## Tuning the mean nearest-neighbour distance of Ni5PdSn2 (Pmm2) by shear strain between [100] and [010]

Using MACE-MPA-0 in MACE 0.3.16, we search for the shear strain between [100] and [010] that gives Ni5PdSn2 (Pmm2) a mean nearest-neighbour distance of 2.569 Å, within 0.002 Å. The settings available for the runs were 0, +2.25, +4.5 and +6.75 %, and no others.

We start at 0 %, which gives 2.585 Å. With the first run at an extreme setting and its value too high, every remaining setting lies on one side of it. Of these, we take +2.25 % next, and it gives 2.576 Å. The straight line through the last two points meets the target at roughly +4.0 %. At +4.5 %, the closest available setting, the result is 2.564 Å. The search ends without a match. The target of 2.569 Å falls between the results for the neighbouring settings +2.25 % and +4.5 %, but both miss it by more than the tolerance. Of the two, +4.5 % comes closest with 2.564 Å, and a straight line between them meets the target at about +3.6 %.